## Search for the share of N replaced by C at which YIn3N4 (Pm-3m) reaches a target density of states near the Fermi level

The density of states near the Fermi level of YIn3N4 (Pm-3m) is to reach 0.301 states/eV per atom, within 0.007 states/eV per atom, by choice of the share of N replaced by C. Runs use r2SCAN in VASP. The available settings are limited to 0, 6.25, 12.5 and 25 %.

The first run, at 25 %, gives 0.362 states/eV per atom.

Because the first run, at the end of the range, already came out too high, the search moves to the remaining side and continues with 6.25 %: 0.300 states/eV per atom. This meets the target within the tolerance. The search ends after two runs.